At which pressure does the maximum zone-centre phonon frequency without LO shift of Bi (R-3m) come to 77.01 cm⁻¹ within 2.00 cm⁻¹? This was determined from a series of SevenNet-l3i5 calculations performed with SevenNet 0.13.0. Runs are available at 0, 1.5, 3, 4.5 and 6 GPa and at no other settings.

We began at 0 GPa, which yields 108.65 cm⁻¹.

Since the first run was made at an extreme setting and the value obtained was too high, the remaining settings all lie on one side. Of these, 3 GPa is the next, and it gives 97.38 cm⁻¹.

As the value moved towards the target without reaching it, we went on to 4.5 GPa, where the result is 88.42 cm⁻¹.

A straight line through the last two runs reaches the target at about 6.4 GPa. The nearest available setting is 6 GPa, which gives 76.69 cm⁻¹.

This meets the target within the tolerance, and the search is therefore complete.

The following table gives every run mentioned above, in the sequence in which the runs were carried out.

| pressure (GPa) | max. phonon at Γ, no LO shift (cm⁻¹) |
|---|---|
| 0 | 108.65 |
| 3 | 97.38 |
| 4.5 | 88.42 |
| 6 | 76.69 |